Our task is to find the pressure at which LuNiSb (half-Heusler) has an elastic constant C11 of 216.28 GPa, within 3.00 GPa. Calculations with PET-OMAD-S, run in UPET, will answer it. Only the settings 0, 2, 4 and 8 GPa are open to calculation, and no values in between can be tried.

Starting at 2 GPa, we find 206.12 GPa. This is too low, and a single run does not tell us which way to go. A second run at 4 GPa gives 217.87 GPa.

This result lies within the tolerance, which completes the search. Between the runs, interpolation gives about 3.73 GPa as the setting for exactly 216.28 GPa.